# Matching the in-plane stress of HfTiO4 (Pc) to a target by changing the biaxial strain in the (001) plane

At which biaxial strain in the (001) plane does the in-plane stress of HfTiO4 (Pc) reach -1.3 GPa, within 0.3 GPa? We answer this with PET-OMat-S calculations in UPET 0.3.1. Only the settings -1, -0.5, +0.5 and +1 % can be used.

First run: +1 %, giving 2.8 GPa. So far the value is too high. We know that more stretching needs more tensile stress. The search therefore moves to -0.5 % and obtains -1.5 GPa. This is within the tolerance, so the search ends. The exact target of -1.3 GPa lies at about -0.430 %, by interpolation between runs.